# Search among crystals of space group Fm-3m for a target maximum zone-centre phonon frequency without LO shift

Which of 11 crystals of space group Fm-3m has a maximum zone-centre phonon frequency without LO shift of 801 cm⁻¹, within 20 cm⁻¹? Candidates are calculated one by one, using LDA in VASP. Values of mean nearest-neighbour distance from earlier calculations are available for all candidates and are given here.

| candidate | mean nearest-neighbour distance (Å) |
|---|---|
| SrZr2PbO6 | 2.22 |
| K2SiF6 | 1.93 |
| Cs2YAgF6 | 2.36 |
| Ba2TaAsO6 | 2.18 |
| BaSrHf2O6 | 2.22 |
| AlRu3 | 2.59 |
| Li3Au | 2.64 |
| SrTi2PbO6 | 2.10 |
| BaTi2PbO6 | 2.12 |
| Cs2RbYF6 | 2.41 |
| LiAg7 | 2.81 |

For crystals of space group Fm-3m, previous results indicate that the maximum zone-centre phonon frequency without LO shift is mostly lower where the mean nearest-neighbour distance is larger. The choice of the next candidate follows this trend.

Starting with Cs2YAgF6, the maximum zone-centre phonon frequency without LO shift comes out at 524 cm⁻¹. Next comes SrTi2PbO6, chosen for its smaller mean nearest-neighbour distance of 2.10 Å because the last result was too low, and it yields 839 cm⁻¹. The last two results, joined by a straight line, point to a mean nearest-neighbour distance of about 2.13 Å. BaTi2PbO6, with 2.12 Å, is the closest remaining candidate and gives 789 cm⁻¹. The target is met by BaTi2PbO6, at 789 cm⁻¹. The search took three runs.